The aim is to find the biaxial strain in the (001) plane at which the density of Ge4TeSe2S (Pm) comes to 5.02 g/cm³, within 0.01 g/cm³, using rVV10 calculations in the unnamed code. Calculations can be carried out only at the following settings: -1.5, -1, -0.5 and 0 %.

A first run at 0 % yields 4.92 g/cm³. It is known that stretching a crystal usually lowers its density. With the current value too low, the search moves to −0.5 %, and the run returns 4.95 g/cm³. The last two runs, joined by a straight line, put the target near −1.67 %. −1.5 % is the closest available setting and gives 5.02 g/cm³. That result lies within the tolerance, so the search stops here after three runs.